# Tuning the maximum zone-centre phonon frequency without LO shift of LaH2F (P6/mmm) by strain along [11-20] under uniaxial stress

Goal: a maximum zone-centre phonon frequency without LO shift of 1141 cm⁻¹ for LaH2F (P6/mmm), within 3 cm⁻¹, set by strain along [11-20] under uniaxial stress. All runs are PBEsol calculations in Quantum ESPRESSO. Only the following settings are available for runs: -3, -2, -1 and 0 %.

Run 1 is at 0 %: 1120 cm⁻¹.

The opening run at the end of the available range fell short of the target. With one side excluded, −1 % is tried next. It gives 1142 cm⁻¹.

The target is met within the tolerance, which ends the search.